We searched for the pressure at which YSc2GaN4 (Cm) had a change in volume per atom of -5.8 %, allowing a deviation of 0.3 %. All runs used PBEsol in VASP 6.6.1. We could only run calculations at 4, 8, 12 and 16 GPa, so we limited the search to these settings.

At 16 GPa, the first calculation gave -7.3 %. We had started at one end of the range, and the result there was already too low. Because no setting lay further out on that side, the search could only continue in the other direction. The next run used 12 GPa and returned -5.8 %. That was close enough, and the search ended here.